## Finding the biaxial strain in its plane at which ZrHf3Se8 (single layer) reaches a target film height

At what biaxial strain in its plane does ZrHf3Se8 (single layer) reach a film height of 3.13 Å, within 0.01 Å? Calculations with CHGNet 0.3.0 in the chgnet package can answer that, as follows. The set of settings is fixed at 0, +0.75, +1.5 and +2.25 %, and runs outside that set are not possible.

The first run, at 0 %, gives 3.17 Å.

The first run used a setting at one end of the range, and its value came out too high. That leaves only the settings on one side, so the next run uses +0.75 %. It gives 3.14 Å.

This result is close enough to 3.13 Å, and the search ends after two runs.